The task is to find, among 14 crystals that contain bromine, a crystal with a longitudinal speed of sound of 2.711 km/s, within 0.090 km/s. The longitudinal speed of sound is computed for one candidate after another, using PBEsol in VASP.

We already have the mean atomic mass for each crystal. It is shown in the table.

```
candidate,structure,mean atomic mass (u)
K2BrF,P4/mmm,44
Cs3BrCl2,P-3m1,92
CsGeBrCl2,P4/mmm,71
Cs2PtBr6,Fm-3m,104
K2CuBr4,P4/mmm,66
Cs2TeBr5Cl,I4mm,92
Mg4AsBrCl4,Amm2,39
Cu4Br3Cl,P-43m,66
AlSnBrN2,I-4m2,51
K2IBrO6,Cm,38
Cu4I3Br,P-43m,89
CsAg2Br3,Cmcm,98
KAgBr2,P4/mmm,77
Ag4Br3Cl,Pm-3m,88
```

For crystals that contain bromine, earlier results link the mean atomic mass to the longitudinal speed of sound. A higher mean atomic mass mostly comes with a lower longitudinal speed of sound. The search follows this trend.

1. A first calculation for CsAg2Br3 yields a longitudinal speed of sound of 1.925 km/s.
2. That value is too low. A lower mean atomic mass should help, so we try KAgBr2 (77 u). The result is 3.014 km/s.
3. A linear estimate from the last two results suggests a mean atomic mass of about 83 u. Among those left, Ag4Br3Cl is nearest, at 88 u. Its result is 3.175 km/s.
4. For Ag4Br3Cl, the value went the wrong way. So the mean atomic mass does not fully determine the outcome. The search goes on. We are above the target. We therefore move to a higher mean atomic mass. The candidate Cs3BrCl2 has 92 u and gives 2.668 km/s.

The result agrees with the target 2.711 km/s within the tolerance. The search ends with this crystal after four runs.